Which of 8 crystals of space group C2/m has an effective electron mass of 0.40 mₑ, within 0.01 mₑ? The effective electron mass is calculated with PBEsol+D3 in SIESTA 5.4.2, one candidate at a time.

The table below lists the band gap of each candidate, taken from earlier calculations.

```
candidate   band gap (eV)
MgCdCl4             3.957
LiAsI4              1.277
In4Se3S             0.404
AlIn2Cu3O6          0.663
MgZnCl4             4.666
Ga2O3               2.111
Ca6Si2SO            0.547
Sr2Sb2S3O2          0.850
```

In earlier results for crystals of space group C2/m, crystals with a larger band gap mostly show a larger effective electron mass, and the candidates are chosen accordingly. First, Ga2O3 is calculated, giving 0.22 mₑ. Too low. Next comes MgCdCl4, whose band gap is larger at 3.957 eV, and it gives 0.40 mₑ. Here the result falls within the tolerance, identifying this crystal as the one looked for.